The task: find, among 13 films that contain ruthenium, a crystal whose surface energy is 2.11 J/m², within 0.08 J/m². Each candidate gets its own PBEsol calculation in Quantum ESPRESSO.

Previous calculations supply the mean nearest-neighbour distance for all candidates, which the table shows.

| candidate | crystal structure | film | mean nearest-neighbour distance (Å) |
|---|---|---|---|
| BaRu2P2(101) | I4/mmm | 3.8 Å | 2.4676 |
| IrRu2(0001) | CdI2 type | 13.2 Å | 2.6354 |
| RuGe(110) | CsCl type | 6.4 Å | 2.5438 |
| Al3CuRu(110) | I4mm | 4.4 Å | 2.5576 |
| TaAlRu2(110) | Heusler | 4.3 Å | 2.5163 |
| SrRuO3(001) | Pnma | 5.5 Å | 2.0191 |
| RuGeO4(010) | Cmmm | 9.5 Å | 1.8919 |
| TiRuO4(100) | Cmmm | 9.7 Å | 1.9011 |
| RhRu(11-20) | R-3m | 6.7 Å | 2.5446 |
| BaRu2As2(101) | I4/mmm | 11.8 Å | 2.5920 |
| Hf2NiRu(110) | P4/mmm | 8.9 Å | 2.5990 |
| NiRuSi2(001) | P2_1 | 4.6 Å | 2.3505 |
| RuGe2(111) | fluorite | 16.9 Å | 2.5127 |

Earlier results for films that contain ruthenium show that those with a larger mean nearest-neighbour distance mostly have a higher surface energy. We use this to guide the choice.

1. The first candidate is IrRu2(0001). It gives 3.22 J/m².
2. The value is too high. Next comes NiRuSi2(001), whose mean nearest-neighbour distance of 2.3505 Å is smaller, and it gives 2.09 J/m².

NiRuSi2(001) meets the target with 2.09 J/m², after two runs.